## Effective hole mass of MoO3 (single layer) as a function of biaxial strain in its plane

Using Quantum ESPRESSO with LDA, runs for MoO3 (single layer) at different values of biaxial strain in its plane are made until the effective hole mass comes within 0.004 mₑ of 1.205 mₑ. Before these calculations, all crystal structures had been relaxed with PBEsol. Available settings for the runs: 0, +0.75, +1.5 and +3 %, and no others.

Starting point 0 % yields 1.177 mₑ.
With the starting run at the edge of the range and its value too low, all remaining candidates lie on one side. Result for +0.75 %: 1.193 mₑ.
The target should fall at about +1.31 %, going by a straight line through the last two runs. +1.5 % is the nearest available choice and gives 1.212 mₑ.
Between the neighbouring settings +0.75 % and +1.5 % the result passes 1.205 mₑ, but neither run lands within tolerance. Best available is +1.5 % (1.212 mₑ). Interpolating linearly gives about +1.22 %.